For Mo (bcc), the pressure is sought at which the change in volume per atom equals -2.3 % within a tolerance of 0.1 %. The calculations are done with PBEsol in VASP. Runs are possible at 2, 4, 6 and 8 GPa, and at no intermediate or other setting.

At 4 GPa, the first calculation yields -1.4 %. The result lies above the target, and one run alone does not indicate the direction of change. A second run at 2 GPa gives -0.7 %. The straight line through the two most recent results meets the target at roughly 6.6 GPa. At 6 GPa, the nearest setting available, the result is -2.0 %. The direction was correct but the step was insufficient. At 8 GPa, further along, the result is -2.7 %. Neither 6 GPa nor 8 GPa gives a result within the tolerance, although the target of -2.3 % lies between them and they are neighbours among the available settings. The nearer one is 6 GPa, with -2.0 %. By linear interpolation, the target would be reached at about 6.9 GPa.